This search looks for a crystal with a density of states near the Fermi level of 0.876 states/eV per atom, within 0.030 states/eV per atom, among 10 crystals of space group P-6m2 that contain molybdenum. Each candidate in turn gets a PBEsol calculation in GPAW 26.7.0. From earlier calculations, the volume per atom of every candidate is already known:

| candidate | volume per atom (Å³) |
|---|---|
| Co3Mo | 11.76 |
| NbMoN2 | 10.10 |
| ZrMo3N4 | 10.25 |
| TaPt6Mo | 15.21 |
| NbMo3N4 | 9.98 |
| ZrMoC2 | 11.14 |
| Zr3MoN4 | 11.18 |
| NiMo5 | 14.74 |
| NbCu6Mo | 12.84 |
| TiMo3N4 | 9.71 |

For crystals of space group P-6m2 that contain molybdenum, earlier results indicate that the volume per atom and the density of states near the Fermi level mostly rise together. The search therefore picks candidates by their volume per atom. First, we calculate NbMoN2 and obtain 0.435 states/eV per atom. The result lies below the target. We move to a larger volume per atom and take NbCu6Mo (12.84 Å³), which yields 0.892 states/eV per atom. This crystal matches the target of 0.876 states/eV per atom, so no further candidate is needed.